Step by step: choosing the biaxial strain in the (001) plane for a wanted maximum zone-centre phonon frequency without LO shift in CsF (rock salt)

Suppose we need the maximum zone-centre phonon frequency without LO shift of CsF (rock salt) to be 123 cm⁻¹, to within 1 cm⁻¹. At which biaxial strain in the (001) plane does that happen? Calculations with PBEsol in Quantum ESPRESSO can tell us. In this tutorial, the only settings we can run are 0, +1, +2 and +3 %.

Our first try is at 0 %, and it gives 115 cm⁻¹. Because we started at an extreme setting and the result was too low, there is only one direction left to go. Next comes +2 %, which gives 129 cm⁻¹. Next, we draw a straight line through the last two points. It meets the target near +1.1 %, so we run at +1 %, the closest setting, and get 122 cm⁻¹. This result is close enough to the target of 123 cm⁻¹, and the search stops here after three runs.